Search among crystals of three elements by minimum direct gap

Which of 12 crystals of three elements has a minimum direct gap of 5.825 eV, within 0.200 eV, is determined by calculating the minimum direct gap for one candidate at a time with HSE06@PBE in GPAW. The crystal structures had been relaxed beforehand with PBEsol.

Known values of mean atomic mass for all candidates are given in the following table.

```
candidate         mean atomic mass (u)
K4NaCl5 (Immm)                      36
Zn2CdTe3 (I-4m2)                   104
BaHfS3 (P3m1)                       82
Sr2NCl (R-3m)                       56
K2PtI6 (P4/mnc)                    115
MgZn2Se3 (I-4m2)                    65
RbTlO (P4/nmm)                     102
Ga8AsP7 (R3)                        53
LaNbO4 (Cmmm)                       49
Hf2SiN4 (I-42d)                     63
YNbO4 (C2/c)                        41
In6AsP5 (P3m1)                      77
```

A trend is known from earlier results for crystals of three elements: a higher mean atomic mass mostly goes with a smaller minimum direct gap. It is applied here to guide the choice. For RbTlO, the first candidate, a minimum direct gap of 1.806 eV is obtained. A lower mean atomic mass is sought because the last value is too low. The candidate YNbO4 (41 u) is taken and gives 5.754 eV. The target of 5.825 eV is met, so this is the crystal that was looked for.